The question is at which strain along [1-100] under uniaxial stress the volume per atom of KLaTe2 (R-3m) reaches 40.430 Å³, within 0.030 Å³. Calculations with MACE-MPA-0 in MACE are used to answer it. Only the settings 0, +1, +2 and +3 % were available for the calculations.

Starting at 0 %, the calculation yielded 40.079 Å³. Since the value so far is too low and stretching a crystal usually gives it more volume, the search continued with +1 %. This run gave 40.248 Å³. The last two results, joined by a straight line, indicate roughly +2.1 %. At +2 %, the closest setting, the result was 40.416 Å³. The target is thus met within the tolerance, and the search concludes.

The runs described above are listed below in the order in which they were carried out.

```
strain (%)  volume per atom (Å³)
0                         40.079
1                         40.248
2                         40.416
```